## Finding a target formation energy among crystals of four elements

Calculations with r2SCAN in VASP 6.6.1, done one candidate at a time, were used to find which of 12 crystals of four elements has a formation energy of −0.804 eV/atom, within 0.100 eV/atom.

For reference, here is the mean nearest-neighbour distance of every candidate, taken from earlier calculations:

```
candidate,structure,mean nearest-neighbour distance (Å)
Ta2Nb3C2N3,Amm2,2.23
CdSnPbS3,Pm,2.68
InAu2SnSb,P3m1,2.81
TaAlCoCu,Pmm2,2.43
Ti2NbWO8,C222,1.97
HfSi2SnO8,Cm,1.82
Hf2NbGaO8,I-4,1.92
GaInSbAs,Pm,2.59
Al3NiPtMo,Amm2,2.60
Al4Ni2IrRu,Pmm2,2.50
BaSr2Zr3O9,P4/mmm,2.25
ScAl2InN4,P4mm,2.01
```

The choice is guided by earlier results for crystals of four elements, where a larger mean nearest-neighbour distance mostly came with a higher formation energy.

1. The calculated formation energy of Ta2Nb3C2N3, the first candidate, is −0.949 eV/atom.
2. Since the value is too low, a larger mean nearest-neighbour distance is needed. BaSr2Zr3O9, with 2.25 Å, gives −3.615 eV/atom.
3. For BaSr2Zr3O9 the value moved away from the target. The tendency with mean nearest-neighbour distance does not hold here. Since the value is too low, a larger mean nearest-neighbour distance is needed. CdSnPbS3, with 2.68 Å, gives −0.580 eV/atom.
4. From a straight-line estimate the target should lie at a mean nearest-neighbour distance of about 2.65 Å. Next is Al3NiPtMo (2.60 Å), giving −0.600 eV/atom.
5. Too high. Moving to a smaller mean nearest-neighbour distance, I ran Al4Ni2IrRu (mean nearest-neighbour distance 2.50 Å) and got −0.816 eV/atom.

This crystal meets the target within the tolerance. Total: five runs.